The aim is to find the pressure that gives HgAsI2N (Amm2) a lattice parameter a of 3.923 Å, within 0.010 Å. This is worked out with a series of calculations using rev-vdW-DF2 in VASP. Results can be obtained for 0, 1.5, 3 and 6 GPa and nothing in between.

To begin with, a run at 0 GPa gives 4.016 Å.

Physics gives a clear hint here, since pressure usually shortens the lattice parameters. As the value so far is too high, the next step is 1.5 GPa, which yields 3.919 Å.

This is close enough to the target of 3.923 Å, and the search stops.

Interpolated between the runs, the precise point for 3.923 Å lies near 1.44 GPa.